**Minimum direct gap of NaBeSb (P6_3/mmc) against biaxial strain in the (0001) plane, aiming for a target value**

We want the biaxial strain in the (0001) plane that brings the minimum direct gap of NaBeSb (P6_3/mmc) to 1.50 eV, give or take 0.01 eV. Calculations with PBEsol, run in Quantum ESPRESSO, are used to find it. We can run at -2.4, -1.6, -0.8 and 0 % and at no other settings.

A first calculation at 0 % comes out at 1.57 eV.

Value too high on the first run, at the limit of the range. With only one side left to try, -1.6 % is the obvious next step. It returns 1.41 eV.

The last two runs, joined by a straight line, point to roughly -0.70 %. Running at -0.8 %, the nearest available, gives 1.51 eV.

This meets the target of 1.50 eV to within the tolerance, and the search ends.